**Among crystals of space group Pmn2_1 that contain selenium: a crystal with a specified formation energy**

Calculations with PET-MAD-S 1.6 in UPET are run on one candidate at a time to find which of 14 crystals of space group Pmn2_1 that contain selenium has a formation energy of −0.5197 eV/atom, within 0.0400 eV/atom.

The candidates are listed below with their mean atomic mass, which is already known.

<table>
<tr><th>candidate</th><th>mean atomic mass (u)</th></tr>
<tr><td>Ag3AsSe4</td><td>89.30</td></tr>
<tr><td>RuTeSe</td><td>102.55</td></tr>
<tr><td>HgCdSe2</td><td>117.74</td></tr>
<tr><td>InCuSe2</td><td>84.08</td></tr>
<tr><td>Mg2TeSe</td><td>63.80</td></tr>
<tr><td>Mg2GaAgSe2S2</td><td>56.03</td></tr>
<tr><td>Al2SeS</td><td>41.25</td></tr>
<tr><td>IrTeSe</td><td>132.93</td></tr>
<tr><td>Cd2TeSe</td><td>107.85</td></tr>
<tr><td>MoTeSe</td><td>100.84</td></tr>
<tr><td>OsTeSe</td><td>132.27</td></tr>
<tr><td>Mg2GaAgSe4</td><td>67.76</td></tr>
<tr><td>Sn2SeS</td><td>87.11</td></tr>
<tr><td>Ag3PSe4</td><td>83.81</td></tr>
</table>

For crystals of space group Pmn2_1 that contain selenium, earlier data link a higher mean atomic mass to a higher formation energy in most cases, and this steers the selection. Candidate one is IrTeSe: −0.2917 eV/atom. The last result is too high, so a crystal with a lower mean atomic mass comes next: HgCdSe2, at 117.74 u. It gives −0.5089 eV/atom. That matches the target of −0.5197 eV/atom within the tolerance, so this is the crystal looked for, found after two runs.